## Tuning the volume per atom of Hf2CN (C2/m) by strain along [100] under uniaxial stress

The aim is to find the strain along [100] under uniaxial stress that brings the volume per atom of Hf2CN (C2/m) to 11.71 Å³ within 0.01 Å³, using PBEsol calculations performed in Quantum ESPRESSO 7.5. The available runs are restricted to the settings -3, -2, -1 and 0 %.

A first calculation at 0 % gives 11.83 Å³.

It is known that stretching a crystal usually gives it more volume. With the present value too high, the appropriate next setting is -1 %, and it gives 11.77 Å³.

Drawing a straight line through the two most recent results gives about -2.0 % for the target. The run at -2 %, the nearest available setting, gives 11.71 Å³.

This lies within the tolerance, and the search is complete after three runs.